The question here is at which strain along [010] under uniaxial stress the mean nearest-neighbour distance of YScN2 (C2/m) reaches 2.2709 Å, within 0.0010 Å, and we answer it with PBEsol calculations in VASP. Only the settings -4.5, -3, -1.5 and 0 % are available for runs, so the search is limited to these.

The first run, at 0 %, gives 2.2837 Å. Our current value is too high. Physics points the way here: stretching a crystal usually moves its atoms apart. Following that, we moved to -1.5 % and obtained 2.2798 Å.

Fitting a straight line through the two most recent results gives about -4.9 %, and the nearest setting, -4.5 %, yields 2.2686 Å. The target falls between the values at -4.5 % and -1.5 %. A run at -3 %, in between, yields 2.2748 Å. Between the neighbouring settings -4.5 % and -3 % the result passes the target of 2.2709 Å, yet neither of them lands within the tolerance. The closest we can get is -4.5 %, which gives 2.2686 Å. A linear estimate between the two places the target at about -3.9 %.